I want to know at what biaxial strain in the (10-10) plane the effective electron mass of Si3Ge3N8 (R3) comes to 0.444 mₑ, within 0.004 mₑ, and I determine this from PBEsol calculations run in GPAW. Runs are available only at -2.4, -1.6, -0.8 and 0 %.

My first setting was 0 %, which gives 0.363 mₑ. I began at one end of the available settings. The value was too low, so the only settings left to try were on one side, and I continued with -0.8 %. It gave 0.381 mₑ. The direction was right, but the step was too short. The next run is at -1.6 %, with 0.406 mₑ. From the last two runs, a linear estimate points to about -2.82 %, so I chose -2.4 % as the nearest available setting. It gives 0.444 mₑ. This value is acceptable, and I stopped the search.